Here the pressure serves as the setting to be tuned. The goal is a lattice parameter a of 3.048 Å for TaNbVN3 (P3m1), within 0.002 Å, as calculated with r2SCAN in VASP. The search is restricted to 0, 3, 6 and 12 GPa, since runs are possible at these settings alone.

Starting at 0 GPa, the calculation returns 3.054 Å. It is known that pressure usually shortens the lattice parameters. With the current value too high, this fixes the side on which the next setting lies. The run at 6 GPa gave 3.036 Å. Drawing a straight line through the last two points places the target near 2.0 GPa. At 3 GPa, the nearest setting, the result is 3.044 Å. The target of 3.048 Å lies between the results for 0 GPa and 3 GPa. These two settings are neighbours among those available. Neither result lies within the tolerance. The closer of the two is 3 GPa, with 3.044 Å. A straight line between the two results reaches the target at about 1.8 GPa.